Among 13 sheets that contain sulfur, we want one with an electron affinity of 3.232 eV, give or take 0.080 eV. The calculations use PBEsol in GPAW 26.7.0 and treat one candidate per run. The relaxation of the structures was carried out with r2SCAN, before the calculations reported here.

The table below lists the band gap of every candidate, as known from earlier calculations.

| candidate | band gap (eV) |
|---|---|
| Zr4SeS7 | 0.894 |
| BiSbS3 | 0.803 |
| Ga3TeSeS | 1.690 |
| W2MoS6 | 1.573 |
| Zr2SeS3 | 0.844 |
| W2MoSe2S4 | 1.644 |
| Pt2SnTe4S2 | 1.122 |
| Bi2S2O | 1.946 |
| Hf3TiS8 | 0.707 |
| WSeS | 1.642 |
| Zr3TiS8 | 0.684 |
| Pt2SnSe4S2 | 1.698 |
| W2MoTe2Se2S2 | 1.386 |

To choose the next candidate, the workflow relies on earlier results for sheets that contain sulfur: in these, a larger band gap mostly comes with a smaller electron affinity.

For the first candidate, W2MoSe2S4, the calculation gives 4.003 eV. Too high, so we choose a larger band gap. The next candidate is Bi2S2O (1.946 eV), which gives 3.177 eV. That settles it after two runs: this crystal is the one we were looking for.